I wanted to find which of 10 crystals that contain aluminium has a minimum direct gap of 4.33 eV, within 0.20 eV, calculating the minimum direct gap for one candidate at a time with G0W0@PBEsol in VASP 6.6.1. Before these calculations, I relaxed all structures with PBEsol. For every candidate, the mean atomic mass was known beforehand. It is listed below.

```
candidate   structure  mean atomic mass (u)
Al2Ga2As3P      P-4m2                    56
AlInCu2O4       P-3m1                    42
Rb2AlAuF6       Fm-3m                    51
AlIn2Sb3        I-4m2                   104
AlGa3P4          Amm2                    45
YAl2InN4         P3m1                    39
AlInSbP          Pmm2                    74
AlGaSbAs          R3m                    73
ScAlO3       P6_3/mmc                    24
AlGaO3             R3                    29
```

Earlier results for crystals that contain aluminium show that those with a higher mean atomic mass mostly have a smaller minimum direct gap. I use this to guide the choice.

I began with Al2Ga2As3P, whose minimum direct gap I calculated as 1.76 eV. Since the value falls short of the target, I took ScAlO3, whose mean atomic mass is lower at 24 u. The result was 5.04 eV. The two latest results, joined by a straight line, point to a mean atomic mass of roughly 31 u. I chose AlGaO3, whose mean atomic mass of 29 u is closest, and got 6.36 eV. For AlGaO3 the value moved the wrong way, so the mean atomic mass is only a rough guide. The search continued. To bring the value down, I picked Rb2AlAuF6, with a higher mean atomic mass (51 u), and got 4.37 eV. With this result inside the tolerance, I have found the crystal, after four runs.